Using UPET 0.3.1 with PET-MAD-S 1.6, I determine which of 14 crystals that contain mercury has a maximum zone-centre phonon frequency without LO shift of 491 cm⁻¹, to within 10 cm⁻¹, by calculating one candidate after another.

For every candidate I already have the mean atomic mass:

| candidate | mean atomic mass (u) |
|---|---|
| HfHgSbN (P3m1) | 128.7 |
| Hg6Te5S (P-4m2) | 156.1 |
| Hg3Pb3Se4S2 (P4mm) | 133.6 |
| Sr2HgPt (R3m) | 142.7 |
| Cd4HgSe5 (I-4m2) | 104.5 |
| HgS2 (Pa-3) | 88.2 |
| ZnHg3Te4 (Cmmm) | 147.2 |
| Hg4TeS3 (P3m1) | 128.3 |
| MgCd2HgSe4 (Cm) | 95.7 |
| ZnHg2SeS2 (Cm) | 101.6 |
| LiMgHg (half-Heusler) | 77.3 |
| CdHgTeSe (R3m) | 129.9 |
| Zn2Cd2HgS5 (Cm) | 71.6 |
| Hg4Te2SeS (P3m1) | 146.1 |

I guide the choice by a trend seen in earlier results for crystals that contain mercury: those with a higher mean atomic mass mostly have a lower maximum zone-centre phonon frequency without LO shift.

I start with Hg4TeS3. Its maximum zone-centre phonon frequency without LO shift comes out as 271 cm⁻¹. Since the result falls short of the target, I choose HgS2, with a lower mean atomic mass of 88.2 u. It yields 491 cm⁻¹. This is the crystal sought. The search is complete.